Searching crystals that contain copper for a target maximum zone-centre phonon frequency without LO shift

Target: a maximum zone-centre phonon frequency without LO shift of 2484.22 cm⁻¹, within 10.00 cm⁻¹, among 11 crystals that contain copper. Candidates were calculated one by one with PET-OMat-S in UPET. The mean atomic mass is already known for each candidate:

| candidate | structure | mean atomic mass (u) |
|---|---|---|
| AlNiCuIr | Pmmm | 85.36 |
| NaCuH2S2 | Pccm | 25.45 |
| NiCu2Ag3Sn2 | Amm2 | 93.35 |
| Al4CuIr | I422 | 60.62 |
| TiCoCu2Se4 | I-42m | 68.72 |
| Al2CuRu | Cmme | 54.64 |
| Al5Cu4Rh3 | Cmm2 | 58.15 |
| CuAg | Pmmn | 85.71 |
| In6CoCu2Ag3 | P2/m | 99.88 |
| Cu3AuCl4 | I4/mmm | 66.18 |
| GaCoCuAs | Pmn2_1 | 66.78 |

Among earlier results for crystals that contain copper, those with a higher mean atomic mass mostly have a lower maximum zone-centre phonon frequency without LO shift, which guides the choice here. The search starts with Cu3AuCl4, giving 235.72 cm⁻¹. Too low. A lower mean atomic mass should help, so NaCuH2S2 (25.45 u) comes next, giving 2488.62 cm⁻¹. This meets the target of 2484.22 cm⁻¹, so it is the crystal in question.